This search runs through 13 crystals of two elements one at a time, calculating the Debye temperature with PET-OMat-S in UPET 0.3.1, until one gives 723.7 K within 20.0 K.

Known values of the volume per atom, from previous calculations, for all candidates:

| candidate | volume per atom (Å³) |
|---|---|
| MnW3 (R-3m) | 15.16 |
| Si7Sn5 (Cm) | 26.30 |
| In2Rh (P4/mmm) | 21.77 |
| TmN (rock salt) | 13.93 |
| CdS (wurtzite) | 26.17 |
| CoPb2 (I4/mcm) | 21.79 |
| RbBi2 (cubic Laves) | 38.01 |
| GaAs (zinc blende) | 23.83 |
| ZrCd2 (cubic Laves) | 21.67 |
| MgH2 (rutile) | 10.22 |
| NbGa12 (Im-3) | 17.96 |
| CaPd (CsCl type) | 22.19 |
| Si7Ge (Pm) | 20.77 |

Among crystals of two elements, a larger volume per atom has mostly gone with a lower Debye temperature in earlier results. The search uses this as a guide.

The first candidate is TmN. Its Debye temperature comes out as 481.5 K. This is too low, so the next candidate has a smaller volume per atom: MgH2, with 10.22 Å³. It gives 737.1 K. This matches 723.7 K within the tolerance. The search ends here.